We seek, among 11 films with (11-20) faces, a crystal with a surface energy of 1.006 J/m². A deviation of 0.050 J/m² is accepted. Each candidate is calculated separately with PBEsol, using VASP 6.6.1. We begin with known results. Earlier calculations provide the mean nearest-neighbour distance of each candidate, as listed below.

| candidate | crystal structure | film | mean nearest-neighbour distance (Å) |
|---|---|---|---|
| CoNiO2(11-20) | R-3m | 5.6 Å | 1.795 |
| MgSnN2(11-20) | P3m1 | 3.4 Å | 1.959 |
| Ge4SnTe4S(11-20) | R3m | 8.4 Å | 2.693 |
| LiNbO3(11-20) | R3c | 5.1 Å | 1.853 |
| CoAgO2(11-20) | R-3m | 8.5 Å | 1.909 |
| MgZnS2(11-20) | R3m | 5.8 Å | 2.302 |
| CoRh(11-20) | WC type | 3.9 Å | 2.377 |
| ScAlN2(11-20) | P3m1 | 10.0 Å | 1.905 |
| HfSiC2(11-20) | P6_3mc | 8.4 Å | 1.908 |
| CaZnCdSb2(11-20) | P3m1 | 6.8 Å | 2.777 |
| InAuSb2(11-20) | P3m1 | 8.6 Å | 2.689 |

We draw on earlier results for films with (11-20) faces. In these, a larger mean nearest-neighbour distance usually comes with a lower surface energy. The search is guided accordingly. First, CoAgO2(11-20) is calculated. Its surface energy is 1.526 J/m². This is too high. The next candidate should have a larger mean nearest-neighbour distance. We take MgZnS2(11-20), with a mean nearest-neighbour distance of 2.302 Å. It gives 0.586 J/m². This is too low. The next candidate should have a smaller mean nearest-neighbour distance. We take MgSnN2(11-20), with a mean nearest-neighbour distance of 1.959 Å. It gives 1.258 J/m². This search closes without a result after three runs. Its guiding rule and the values found so far point to a mean nearest-neighbour distance above 1.959 Å and below 2.302 Å. No candidate left untried lies in that window. The best approach was 1.258 J/m², for MgSnN2(11-20).